Here is how I searched 12 films with (110) faces for an electron affinity of 4.09 eV, within 0.07 eV. The runs used WC in GPAW, one candidate at a time. I didn't relax the structures with the method used here. They had been relaxed with PBEsol beforehand. These are the band gaps from earlier calculations, one per candidate.

| candidate | crystal structure | film | band gap (eV) |
|---|---|---|---|
| Zr3Hf2O10(110) | – | 7 Å, Hf at the surface | 3.32 |
| InP(110) | zinc blende | 6.2 Å | 0.53 |
| Rb2Tl3I5(110) | – | 15 Å, Rb at the surface | 1.72 |
| TlI(110) | – | 15 Å, Tl at the surface | 1.43 |
| SiGe(110) | zinc blende | 5.9 Å, H-capped | 1.55 |
| BN(110) | zinc blende | 12.7 Å | 2.43 |
| CdS(110) | zinc blende | 14.4 Å | 1.42 |
| InCuSe2(110) | I-42d | 4.1 Å | 1.36 |
| In2Tl3I5(110) | – | 15 Å, In at the surface | 0.90 |
| NaCl(110) | rock salt | 7.9 Å | 4.35 |
| ZrO2(110) | – | 7 Å, Zr at the surface | 3.05 |
| Zr3Sn2O10(110) | – | 7 Å, Sn at the surface | 2.62 |

The choice follows a trend seen for films with (110) faces: where the band gap is larger, the electron affinity is mostly smaller.

The first candidate was NaCl(110). Its electron affinity came out at 1.95 eV. That is too low, so I picked a crystal with a smaller band gap: SiGe(110), at 1.55 eV. It gave 3.07 eV. That falls short. A crystal with a smaller band gap should help, so I ran InP(110), whose band gap is 0.53 eV. It gave 4.68 eV. The last two results, on a straight line, call for a band gap near 0.90 eV. Among the remaining crystals, In2Tl3I5(110) is closest with 0.90 eV. Its result was 4.15 eV. This one fits, so I stopped here.